Bulk modulus across crystals of space group R-3m: search for a target value

Sought here is a crystal among 9 crystals of space group R-3m with a bulk modulus of 108 GPa, within 5 GPa. Values come from PBE in SIESTA 5.4.2, one candidate at a time. Each candidate's volume per atom, known from earlier calculations, is shown in the table.

\begin{tabular}{lr}
\hline
candidate & volume per atom (Å³) \\
\hline
Sb & 32.1 \\
MgZnSe2 & 20.5 \\
InCuO2 & 14.5 \\
RbKH2 & 25.5 \\
Ti2Al3 & 17.0 \\
BaHgO2 & 24.3 \\
YInN2 & 14.0 \\
Sc2Al2InN5 & 10.7 \\
LiScF4 & 11.4 \\
\hline
\end{tabular}

The choice is guided by earlier results for crystals of space group R-3m: where the volume per atom is larger, the bulk modulus is mostly lower.

1. A first calculation, for Sb, returns 35 GPa.
2. With the value too low, BaHgO2 is tried next for its smaller volume per atom of 24.3 Å³. Result: 50 GPa.
3. Too low. Turning to a smaller volume per atom, the next candidate is Ti2Al3 (17.0 Å³), which gives 96 GPa.
4. Linear estimate: a volume per atom near 15.1 Å³. The closest remaining candidate is InCuO2 at 14.5 Å³, which yields 119 GPa.

Outcome: no crystal found. The results and the guiding rule point to a volume per atom between 14.5 Å³ and 17.0 Å³ for the wanted crystal, with 108 GPa as the aim, yet no untried candidate lies in that interval. Runs made: four runs. Closest result: 119 GPa, for InCuO2.